Using PET-OMAD-S in UPET, I search for the pressure at which the Poisson's ratio of CoSi2 (fluorite) equals 0.2964, within 0.0007. For this question, I am limited to 0, 1.5, 3 and 4.5 GPa.

I start with a run at 3 GPa and obtain 0.3044.

The value so far is too high, but I do not yet know which way to go. A second run at 0 GPa gives 0.3116.

Since the last step took me further from the target, the next run is at 4.5 GPa, on the other side. It yields 0.2967.

The result is close enough to the target, so I end the search after three runs.